Tuning the in-plane stress of WSiGe (C2/m) by biaxial strain in the (010) plane

At which biaxial strain in the (010) plane does the in-plane stress of WSiGe (C2/m) reach 4.7 GPa, within 1.0 GPa? We answer this with PBEsol calculations in GPAW. The choice of settings is limited to -2.4, -1.2, +1.2 and +2.4 %.

Starting at -1.2 % gives -5.9 GPa. So far the result is too low. We know that more stretching needs more tensile stress. This points to +2.4 % as the next setting, which gives 9.8 GPa.

From the last two runs, a linear estimate gives roughly +1.2 %. The nearest setting is +1.2 %, with a result of 5.2 GPa. This meets the target of 4.7 GPa within the tolerance, and the search stops.